## Setting the density of AlBP2 (P-4m2) by pressure

Target: a density of 2.97 g/cm³ for AlBP2 (P-4m2), tolerance 0.02 g/cm³. Variable: pressure. Calculations: PBE+D3(BJ) in CP2K 2026.2. The accessible settings are limited to 0, 5, 10, 15 and 20 GPa.

The first run, at 5 GPa, gives 2.77 g/cm³.

Status: too low. Because pressure raises the density, the search moves to 15 GPa, which yields 2.96 g/cm³. The target of 2.97 g/cm³ is met within tolerance, and the search stops here.